The question is at which pressure the Fermi velocity of SiGe2Pb (P3m1) reaches 4.596 ×10⁵ m/s, within 0.020 ×10⁵ m/s. Calculations with PW91 in VASP answer it. Geometries were taken from a PBE relaxation done beforehand. Runs are available only at 0, 1.5, 3, 4.5 and 6 GPa.

At 0 GPa, the first run gives 4.162 ×10⁵ m/s. The starting setting was the most extreme one available. Its value fell short of the target. Settings on the far side do not exist, so the search moved the other way. With 3 GPa, the value is 4.431 ×10⁵ m/s.

The last two runs, joined by a straight line, point to about 4.8 GPa. The next run is at 4.5 GPa, the nearest setting. It gives 4.533 ×10⁵ m/s. A straight line through the last two results meets the target near 5.4 GPa. The run at 6 GPa gives 4.594 ×10⁵ m/s. The target of 4.596 ×10⁵ m/s is reached within the tolerance. The search ends here after four runs.

The table below lists all runs described above, in the order in which they were made.

| pressure (GPa) | mean Fermi velocity (×10⁵ m/s) |
|---|---|
| 0 | 4.162 |
| 3 | 4.431 |
| 4.5 | 4.533 |
| 6 | 4.594 |